### Adjusting the share of Sb replaced by Bi to bring Sb (bcc) to a target lattice parameter a

Sb (bcc): which share of Sb replaced by Bi gives a lattice parameter a of 3.828 Å, to within 0.009 Å? Calculations with PBEsol in VASP should answer this. Only 0, 25, 50, 75 and 100 % can be run, and nothing else is available.

Starting at 100 % gives 3.915 Å. An end setting was used first and its value is too high. Only one side is left to search, and 75 % comes next, with 3.873 Å.

Drawing a straight line through the last two points puts the target near 48 %. The closest setting on offer is 50 %. Result: 3.831 Å. Target reached: 50 % gives 3.831 Å. Search finished after three runs.

For reference, the full list of runs, in the sequence they were done:

```
share replaced (%)  a (Å)
100                 3.915
75                  3.873
50                  3.831
```